## The electron affinity of films with (11-20) faces: a search for a target value

We have 13 films with (11-20) faces. We want one with an electron affinity of 3.840 eV, give or take 0.080 eV. Each candidate is calculated in turn, using r2SCAN+rVV10 in VASP 6.6.1. Before these calculations, each structure was relaxed with r2SCAN. Earlier calculations give the band gap of each candidate. They are listed below.

| candidate | crystal structure | film | band gap (eV) |
|---|---|---|---|
| CdPbSeS(11-20) | P3m1 | 8.1 Å | 1.7 |
| GeSnTeSe(11-20) | R3m | 8.4 Å | 0.9 |
| Al2SbAs(11-20) | R3m | 8.4 Å | 1.2 |
| InAlSb2(11-20) | R3m | 11.2 Å | 0.8 |
| InBP2(11-20) | R3m | 5.4 Å | 0.2 |
| Ca3SeS2(11-20) | P-6m2 | 4.0 Å | 3.2 |
| GaBN2(11-20) | P3m1 | 4.3 Å | 1.9 |
| Na2PdC2(11-20) | P-3m1 | 8.9 Å | 0.8 |
| AlBN2(11-20) | P3m1 | 8.6 Å | 3.2 |
| Al2CO(11-20) | P-6m2 | 8.6 Å | 2.7 |
| MgSiO3(11-20) | R3c | 7.3 Å | 4.3 |
| AlGa2As3(11-20) | P3m1 | 10.0 Å | 1.1 |
| CsLuS2(11-20) | R-3m | 7.9 Å | 2.8 |

For films with (11-20) faces, past results show a trend. When the band gap is larger, the electron affinity is mostly smaller. We let this guide the search. Our first calculation is for GeSnTeSe(11-20). It gives 4.045 eV. Since the value exceeds the target, the next candidate should have a larger band gap. This is Al2SbAs(11-20), at 1.2 eV, which yields 4.148 eV. The value for Al2SbAs(11-20) went the wrong way. A rule of thumb is only a tendency. Clearly the band gap is not the whole story. We keep searching. Since the value exceeds the target, the next candidate should have a larger band gap. This is GaBN2(11-20), at 1.9 eV, which yields 3.554 eV. From a straight line through the last two results, we expect the target near a band gap of 1.6 eV. Among those left, CdPbSeS(11-20) is nearest, with 1.7 eV. There we get 3.879 eV. This crystal is the one we were looking for.